Using PET-MAD-S 1.6 in UPET 0.3.1, we calculate the elastic constant C11 of 15 crystals of space group P6/mmm one by one until one reaches 341.43 GPa within 10.00 GPa. Earlier calculations give the following mean nearest-neighbour distance for the candidates:

```
candidate,mean nearest-neighbour distance (Å)
La2Al3Ga3Pt4,2.7092
Ta,2.7211
SrIn2,3.0884
ThZn2,2.8268
Sc2Hf2Al3,2.8184
YGa2,2.6630
ThLaRu6B4,2.3473
CaZn3Cu2,2.6113
MoO3,1.8973
Ta4Cu3,2.5701
SrSn2,3.1415
NaZn3Al,2.6445
Sc2Zr2Al3,2.8238
LuRu3Si2,2.5274
Nb4Al3,2.6308
```

Among crystals of space group P6/mmm, a larger mean nearest-neighbour distance has mostly gone with a lower elastic constant C11 in earlier results, and the choice follows this.

We start with Ta. Its elastic constant C11 comes out as 284.73 GPa.

This is too low, so next is a crystal with a smaller mean nearest-neighbour distance: Ta4Cu3, with 2.5701 Å. It gives 343.34 GPa.

That matches the target of 341.43 GPa, so this crystal is the one sought. The search ends after two runs.